**Which biaxial strain in the (001) plane gives In5Sb2P3 (Cm) the mean nearest-neighbour distance we want**

Using PBEsol in VASP, we look for the biaxial strain in the (001) plane at which In5Sb2P3 (Cm) reaches a mean nearest-neighbour distance of 2.6111 Å, allowing 0.0010 Å either way. The available settings are 0, +1.2, +2.4 and +3.6 %, and no others can be run.

The first result, at 0 %, is 2.6014 Å. Given that stretching a crystal usually moves its atoms apart, and with the last value too low, the search moves on to +2.4 %. That run gives 2.6208 Å. A linear estimate based on the last two runs lands at about +1.2 %. The run at the nearest setting, +1.2 %, gives 2.6109 Å. That lands within the tolerance, so we are done after three runs.